### Mean nearest-neighbour distance of SiS2 (CdI2 type) as a function of share of S replaced by Se: locating a target value

The question addressed here is which share of S replaced by Se gives SiS2 (CdI2 type) a mean nearest-neighbour distance of 2.44 Å, to within 0.01 Å. Runs are carried out with HSE06+D3 in VASP 6.6.1. The available runs are restricted to 0, 25, 50, 87.5 and 100 %.

Starting at 50 % yields 2.34 Å. Since the result falls short of the target and one run alone cannot indicate the direction, a second run at 87.5 % is made. This gives 2.40 Å. Still short of the target, though heading the right way, so the next run goes on to 100 %. The result is 2.44 Å. The target is reached to within tolerance, and the search ends.